Finding a crystal with a target elastic constant C12 among crystals of the CsCl type

This section describes a search among 12 crystals of the CsCl type for an elastic constant C12 of 147.7 GPa, within a tolerance of 9.0 GPa. Each candidate was calculated in turn with r2SCAN as implemented in VASP.

Below, the candidates are listed together with their volume per atom from earlier calculations.

```
candidate	volume per atom (Å³)
FePt	14.191
RuSi	12.403
TiOs	14.655
KI	39.550
MnNi	12.422
VCr	12.120
TiCu	14.409
VMo	14.335
MnPt	15.084
ThAs	24.331
CsI	49.104
RbAu	34.437
```

For crystals of the CsCl type, earlier results indicate that the elastic constant C12 is mostly lower where the volume per atom is larger. The choice of candidates follows this trend. Starting with CsI, we obtain an elastic constant C12 of 6.2 GPa. This is too low, so the next candidate should have a smaller volume per atom. We chose ThAs, with a volume per atom of 24.331 Å³, which gives 69.6 GPa. Too low a value calls for a smaller volume per atom. The next candidate is MnNi, at 12.422 Å³, and it gives 118.0 GPa. The value lies below the target. A crystal with a smaller volume per atom is therefore next: VCr, whose volume per atom is 12.120 Å³. It gives 164.4 GPa. This is too high, so the next candidate should have a larger volume per atom. We chose RuSi, with a volume per atom of 12.403 Å³, which gives 153.5 GPa. The search is complete: this is the crystal being looked for.